Finding the thickness of a film with (10-10) faces that gives PtTe2 (CdI2 type) a wanted surface energy

This entry determines, by PBE calculations in GPAW, the thickness of a film with (10-10) faces at which PtTe2 (CdI2 type) attains a surface energy of 0.25 J/m² within 0.01 J/m². Calculations can be done at 3.5, 7, 10.5 and 14 Å and at no other settings.

A first calculation at 14 Å yields 0.52 J/m². The first run used a setting at one end of the available range, and its result was too high. Only the settings on one side of it are left, so I run 7 Å next. It gives 0.37 J/m².

That moved toward the target without reaching it. I continue in the same direction to 3.5 Å and get 0.25 J/m². This is within the tolerance, so I stop here.

The table below gathers every run from this entry, in the order I carried them out.

```
thickness (Å)  surface energy (J/m²)
14                              0.52
7                               0.37
3.5                             0.25
```